Calculations with PBEsol in the unnamed plane-wave code serve to determine the pressure at which SnAs (rock salt) reaches a Fermi velocity of 15.25 ×10⁵ m/s, within 0.03 ×10⁵ m/s. Calculations can be carried out only at the following settings: 0, 1.5, 3 and 4.5 GPa.

A first run at 0 GPa yields 14.83 ×10⁵ m/s. With the first run at the end of the available range and its result too low, all remaining candidates lie on one side. 1.5 GPa is tried next and gives 15.02 ×10⁵ m/s. The last two runs, joined by a straight line, put the target near 3.3 GPa. 3 GPa is the closest available setting and gives 15.19 ×10⁵ m/s. Since the last step was too small, the next run goes further, to 4.5 GPa, and gives 15.33 ×10⁵ m/s. The search ends without a match. Settings 3 GPa and 4.5 GPa are neighbours, and their results bracket the target of 15.25 ×10⁵ m/s, yet both fall outside the tolerance. Of the two, 3 GPa comes closest at 15.19 ×10⁵ m/s. Linear interpolation places the target at about 3.6 GPa.

For reference, the complete set of runs is collected here in the order they were made.

```
pressure (GPa)  mean Fermi velocity (×10⁵ m/s)
0                                        14.83
1.5                                      15.02
3                                        15.19
4.5                                      15.33
```